A target density and where to find it among crystals of space group Cm that contain selenium

Here 11 crystals of space group Cm that contain selenium are checked one at a time for a density of 5.68 g/cm³, to within 0.08 g/cm³, using r2SCAN in VASP.

The mean atomic mass of every candidate is already known and listed below.

| candidate | mean atomic mass (u) |
|---|---|
| Cu2HgSiTe3Se | 102.2 |
| KPH2SeO3 | 24.9 |
| ZnIn2TeSe3 | 94.2 |
| In8CdHgSb8Se2 | 118.2 |
| CdPb3Te2Se2 | 143.4 |
| TiSn3Te3SeS4 | 82.8 |
| Mg2Cd2Te3Se | 91.9 |
| MgCd4HgSe4S2 | 87.9 |
| Ge7Te3Se3S | 82.9 |
| Mg3Zn2Cd4Se9 | 75.8 |
| Zn2BeHg3Se6 | 101.3 |

In earlier results for crystals of space group Cm that contain selenium, the density was mostly higher where the mean atomic mass was higher. This helps decide which candidate to try.

The search opens with Mg2Cd2Te3Se, whose density is 4.68 g/cm³. That is below the target. A crystal with a higher mean atomic mass should help, so In8CdHgSb8Se2 (118.2 u) is next, giving 5.73 g/cm³. Found it after two runs. The search ends.